AlPt (P2_13): setting the Grüneisen parameter by pressure

The question is which pressure brings the Grüneisen parameter of AlPt (P2_13) to 2.066, within 0.006. Calculations with PBEsol in VASP answer it. Runs are possible only at 0, 2.5, 5 and 7.5 GPa.

Starting at 0 GPa yields 2.154. The first setting lay at the edge of the range. The resulting value was too high. The search could only continue in one direction. It continued with 5 GPa. The value there is 2.067. This matches the target within the tolerance. The search ends here.